9 crystals that contain magnesium are candidates. Goal: volume per atom 26.58 Å³ within 0.70 Å³. The volume per atom of each is computed in turn with vdW-DF-C09 in SIESTA. The mean atomic mass of each candidate is already known:

```
candidate           mean atomic mass (u)
MgAl2SiO6 (P-6m2)                  20.23
MgH2 (rutile)                       8.77
MgSe (zinc blende)                 51.64
Mg3VO4 (Pm-3m)                     23.48
MgZn2O3 (I-4m2)                    33.84
Mg3As2 (P-3m1)                     44.55
Mg2Zn2CdO5 (Imm2)                  37.18
MgTiSe3 (P4mm)                     61.82
MgIn2SiO6 (P-6m2)                  37.80
```

Among crystals that contain magnesium, a higher mean atomic mass mostly goes with a larger volume per atom, according to earlier results. The search uses this.

The search begins with MgZn2O3, which gives 11.96 Å³. That is too low. Next comes a crystal with a higher mean atomic mass: MgTiSe3, at 61.82 u. It gives 27.14 Å³. This crystal is the one sought. Search complete.